This section searches 12 crystals that contain selenium for a Debye temperature of 398 K, with a tolerance of 10 K. Each candidate is calculated in turn with LDA using Quantum ESPRESSO 7.5.

Earlier calculations provide the volume per atom for all candidates. These values are collected below.

```
candidate      structure  volume per atom (Å³)
LaSe           rock salt                 26.70
Na2Se       antifluorite                 24.53
CdSe         zinc blende                 27.22
TeSe5                 C2                 24.32
Be2TeSe            I-42d                 18.85
Hg2SeS              P3m1                 26.29
Ca2SeS            P4/mmm                 22.93
Ca4SeO3            Pm-3m                 16.40
BeCd2Te2Se          P3m1                 27.45
SiGeSe2S2             C2                 23.10
MgZn2Se3            P3m1                 22.71
SiSe2O6           P2_1/c                 12.32
```

For crystals that contain selenium, earlier results indicate that the volume per atom and the Debye temperature mostly move in opposite directions: a larger volume per atom tends to accompany a smaller value of Debye temperature. The choice of candidates follows this. The calculation for BeCd2Te2Se, taken first, yields 173 K. To raise the value, the next candidate is Be2TeSe, with a smaller volume per atom of 18.85 Å³. Its result is 391 K. This is the crystal that was looked for, and the search ends.